The task is to find, among 11 lead-doped crystals, a crystal with a change in volume per atom of 1.414 % within 0.100 %. We calculate one candidate after another with PBEsol, using the unnamed plane-wave code. Each candidate's distance to the site's neighbours is known from earlier calculations. The values are as follows.

| candidate | crystal structure | defect | mean distance to neighbours (Å) |
|---|---|---|---|
| AlIn5As6 | Cm | Pb-doped, cell of 48 atoms | 2.7447 |
| CuAsS | Pnma | Pb-doped, cell of 48 atoms | 2.6965 |
| MnPt3 | Cu3Au type | Pb-doped, cell of 32 atoms | 2.8283 |
| InSb | Cmcm | Pb-doped, cell of 24 atoms | 3.2623 |
| Al3Rh2Ru | P4/mmm | Pb-doped, cell of 24 atoms | 2.6657 |
| SrCu2Sb2 | Cmme | Pb-doped, cell of 30 atoms | 2.7118 |
| PtN2 | Pa-3 | Pb-doped, cell of 48 atoms | 2.2171 |
| La4InTe3 | I4/mmm | Pb-doped, cell of 32 atoms | 3.2195 |
| ZrAl3 | I4/mmm | Pb-doped, cell of 40 atoms | 2.9681 |
| AlIn2AsN2 | Pm | Pb-doped, cell of 24 atoms | 2.5109 |
| Ga4In2Sb5As | Pm | Pb-doped, cell of 24 atoms | 2.8762 |

To choose the next candidate, I rely on earlier results for lead-doped crystals: those with a larger distance to the site's neighbours mostly have a smaller change in volume per atom.

For the first candidate, Pb-doped InSb, we obtain 0.950 %.

With the result below the target, we turn to a smaller distance to the site's neighbours. The candidate Pb-doped ZrAl3 has a distance to the site's neighbours of 2.9681 Å and gives 1.410 %.

That is close enough to 1.414 %, and the search ends with this crystal.